### Looking for the biaxial strain in its plane that gives GeSeS (single layer) the wanted mean nearest-neighbour distance

At which biaxial strain in its plane does the mean nearest-neighbour distance of GeSeS (single layer) come to 2.47 Å, give or take 0.01 Å? We answer this with MACE-MPA-0 runs in MACE. The available settings are limited to -3, -1.5, 0, +1.5 and +3 %, and the answer must be sought among these.

First run at 0 %: 2.49 Å.

The value so far is too high. Since stretching a crystal usually moves its atoms apart, the next run uses −3 %, which gives 2.45 Å.

The linear estimate says about −1.5 %. We ran the nearest available setting, −1.5 %, and got 2.47 Å.

Close enough to 2.47 Å, so we're done.